The ionisation energy of films with (001) faces and the search for a target value

Among 11 films with (001) faces, a crystal with an ionisation energy of 7.876 eV is sought, with a tolerance of 0.100 eV. Each candidate is calculated in turn, using PBEsol in GPAW.

Earlier calculations provide the band gap of the candidates. The following table summarises them.

| candidate | crystal structure | film | band gap (eV) |
|---|---|---|---|
| ZrTiO4(001) | I4_1/a | 10.4 Å | 3.1 |
| Na4SnS4(001) | P-42_1c | 3.5 Å | 2.2 |
| TiGeO4(001) | P2_1/c | 9.8 Å | 2.0 |
| LiSbS2(001) | C2/c | 5.5 Å | 0.7 |
| SrPbF4(001) | – | 8 Å, Sr at the surface | 4.4 |
| TiO2(001) | Pnma | 18.1 Å | 2.7 |
| Ir2SbAsS2(001) | P2_1 | 11.8 Å | 0.4 |
| LiBr(001) | rock salt | 8.3 Å | 4.9 |
| CaS(001) | rock salt | 14.1 Å | 2.3 |
| KSbO2(001) | C2/c | 11.5 Å | 1.8 |
| SiO2(001) | – | 9 Å, O at the surface | 4.0 |

The choice of candidates rests on earlier results for films with (001) faces. In these, the ionisation energy is mostly higher where the band gap is larger.

Ir2SbAsS2(001) is calculated first. The result is 4.995 eV.

Since the result is too low, SiO2(001) is chosen next for its larger band gap of 4.0 eV. It yields 7.856 eV.

The result meets the target of 7.876 eV within the tolerance. This crystal is the one sought, and the search ends after two runs.